The aim is to find the pressure at which the mean nearest-neighbour distance of CuAsBr4 (C2/m) equals 2.636 Å, within a tolerance of 0.001 Å. The calculations use PBE+D3(BJ) in the unnamed code. The set of settings at which calculations were possible is limited to 0, 0.5, 1 and 1.5 GPa.

At 1 GPa, the initial run yields 2.629 Å.

The search has so far produced a value that is too low. As pressure usually brings the atoms closer together, the next run is made at 0 GPa, which returns 2.636 Å. This value meets the target of 2.636 Å within the tolerance, so no further runs are required.